### Finding the biaxial strain in its plane at which Hf2TiS6 (single layer) reaches a set minimum direct gap

The aim is to find the biaxial strain in its plane at which Hf2TiS6 (single layer) has a minimum direct gap of 0.540 eV, to within 0.008 eV. The runs use PBEsol in GPAW 26.7.0. Only the settings -0.5, 0, +0.5 and +1 % are available, so the search is limited to these values.

At +1 %, the first result is 0.599 eV. The value from the first run, made at the extreme setting, is too high. With only one direction left, we take 0 % next. The result is 0.521 eV.

The target lies between the results at 0 % and +1 %, so we run at +0.5 %, which lies between them. It gives 0.561 eV. No setting meets the tolerance. The target 0.540 eV falls between 0 % and +0.5 %, two neighbouring settings, and the closer of the two is 0 % at 0.521 eV. Interpolating linearly between them gives about +0.24 %.